For TiFe (CsCl type), the share of Fe replaced by Co is sought at which the net spin moment per atom equals 0.29 μB, with a tolerance of 0.01 μB. The values are obtained from calculations with PBEsol in VASP. Results can be obtained at 25, 50, 75 and 100 %, and at no other settings.

A first calculation is carried out at 75 % and returns 0.27 μB. As the value is too low and the direction of change is not yet known, a second run at 25 % is performed, with a result of 0.09 μB. The previous step moved away from the target, so the search turns to 100 %, on the opposite side. This yields 0.32 μB. Although the results for the adjacent settings 75 % and 100 % enclose the target of 0.29 μB, both lie outside the tolerance. Of the two, 75 % gives the closer value, 0.27 μB. On a linear interpolation the target would be reached at about 85 %.